Finding the pressure that gives Mg3Sb2 (P-3m1) a target mean nearest-neighbour distance

Which pressure gives Mg3Sb2 (P-3m1) a mean nearest-neighbour distance of 2.855 Å, to within 0.002 Å? Runs with PBEsol in Quantum ESPRESSO settle the question. Only the settings 0, 1, 2 and 3 GPa are available for runs.

A first calculation at 0 GPa gives 2.872 Å. The current value is too high. From physics we know that pressure usually brings the atoms closer together, so 1 GPa is the sensible next choice. It yields 2.855 Å. That meets the target within the tolerance. The search ends here, after two runs.